**Tuning the ionisation energy of InP (zinc blende) by thickness of a film with (110) faces**

The question is which thickness of a film with (110) faces gives InP (zinc blende) an ionisation energy of 5.26 eV, within 0.01 eV. Runs at several settings with PBEsol in Quantum ESPRESSO answer it. The structures used here come from an earlier relaxation with PBE. For reference, the available settings are 4.2, 8.4, 12.6 and 16.9 Å, and no others.

Starting at 4.2 Å, the calculation gives 5.44 eV. A value above the target at the outermost setting leaves settings on one side only. The next, 8.4 Å, yields 5.25 eV. With this, the target of 5.26 eV is reached within the tolerance, and no further runs are needed.